## Search among crystals that contain sodium for a given formation energy

This search covers 11 crystals that contain sodium. The target formation energy is −0.747 eV/atom, within 0.060 eV/atom. Candidates are calculated one after the other with PBE+D4 in VASP.

The candidates and their volume per atom, as known from earlier calculations, are as follows.

| candidate | volume per atom (Å³) |
|---|---|
| Na2S (Pnma) | 21.1 |
| Na2S (P6_3/mmc) | 20.0 |
| Na2S (antifluorite) | 23.0 |
| NaBr (rock salt) | 26.2 |
| NaHF2 (R-3m) | 12.2 |
| NaLi2Sb (Heusler) | 19.4 |
| Na2Sr6BiSbO12 (R-3) | 15.1 |
| NaAuO (Cmme) | 18.7 |
| Na6Te2ClO8F (Fm-3m) | 17.4 |
| NaSr3SbO6 (R-3c) | 14.7 |
| Na6Se2ClO8F (Fm-3m) | 15.7 |

The choice uses a trend seen before in crystals that contain sodium. Crystals of this kind with a larger volume per atom mostly have a higher formation energy.

1. First candidate: NaLi2Sb. Its formation energy comes out at −0.555 eV/atom.
2. The result is too high. Next is a crystal with a smaller volume per atom: NaAuO, with 18.7 Å³. It gives −0.721 eV/atom.

It meets the target of −0.747 eV/atom within the tolerance. The search stops after two runs.